Calculations with MACE-MPA-0, run in MACE, are used to find the strain along [100] under uniaxial stress at which CaRu2PbO6 (I-42m) has a volume per atom of 12.24 Å³ to within 0.01 Å³. The available settings are limited to -3, -2, -1 and 0 %.

Starting at −1 % gives 12.31 Å³. The value so far is too high. Since stretching a crystal usually gives it more volume, the next setting is −2 %, which gives 12.28 Å³. The straight line through the two most recent runs meets the target at about −3.3 %. At −3 %, the nearest setting, the result is 12.24 Å³. The result is close enough to the target, and no further runs are needed.